**Matching a desired elastic constant C11 within a set of crystals of space group P-4m2 that contain antimony**

The task is to find, among 12 crystals of space group P-4m2 that contain antimony, a crystal whose elastic constant C11 is 109 GPa, allowing a deviation of 1 GPa. We calculate the candidates one after another with MACE-MPA-0 in MACE 0.3.16.

Earlier calculations have already given the volume per atom of every candidate. These values are collected in the following table.

```
candidate   volume per atom (Å³)
La2MoSbTe2                  30.1
GaAlSb2                     29.8
Al2SbAs                     26.4
Al4Bi2SbAs                  29.7
LiTlSnSb2                   36.0
AlIn2BSb4                   29.7
AlIn2TlSb4                  34.9
Ga2SbAs                     26.7
InAlSb2                     32.8
AlInSbP                     27.7
InAu2Sn2Sb                  26.1
In2Ni2SnSb                  20.6
```

Earlier results for crystals of space group P-4m2 that contain antimony show that those with a larger volume per atom mostly have a lower elastic constant C11. We use this trend to guide our choice.

Our starting candidate is AlIn2TlSb4, whose elastic constant C11 is found to be 70 GPa. The result falls short of the target. Following the rule of thumb, we move to a smaller volume per atom and calculate AlInSbP, whose volume per atom is 27.7 Å³. The result is 96 GPa. This is too low, so we next choose a crystal with a smaller volume per atom: InAu2Sn2Sb, whose volume per atom is 26.1 Å³. It gives 78 GPa. Here the rule of thumb fails: the result for InAu2Sn2Sb is further from the target. The volume per atom is a useful guide, but not a complete one. Since the value is too low, the next candidate should have a smaller volume per atom. We take In2Ni2SnSb (20.6 Å³) and find 109 GPa. The result for In2Ni2SnSb, 109 GPa, is close enough to the target of 109 GPa. In total, four runs were needed.